The task is to find the number of layers at which the electron affinity of HfSeS (P-3m1) reaches 5.099 eV, within 0.003 eV. This is answered by calculations with PBE+D3(BJ) in GPAW. Runs are possible at 1, 2, 3 and 4 layers, and at no intermediate or other setting.

The first run, at 3 layers, gives 5.093 eV. The value is too low, but the direction in which to move is not yet known. A second run is therefore made at 4 layers, giving 5.101 eV. The result agrees with the target of 5.099 eV within the tolerance, so the search is complete after two runs.